# Finding the strain along [0001] under uniaxial stress that gives ScInN2 (R-3m) a chosen mean nearest-neighbour distance

The aim is to find the strain along [0001] under uniaxial stress at which ScInN2 (R-3m) has a mean nearest-neighbour distance of 2.295 Å, within 0.001 Å. The runs use PBE in SIESTA 5.4.2. The possible settings are -0.75, 0, +0.75 and +1.5 %. Values between them were not calculated.

The first run, at +1.5 %, gives 2.299 Å. The last result was too high. In general, stretching a crystal usually moves its atoms apart. This led to 0 % as the next setting, with a result of 2.292 Å. A straight line through the last two runs reaches the target at about +0.64 %. The nearest available setting is +0.75 %. It gives 2.295 Å. The result lies within the tolerance. No further runs were needed.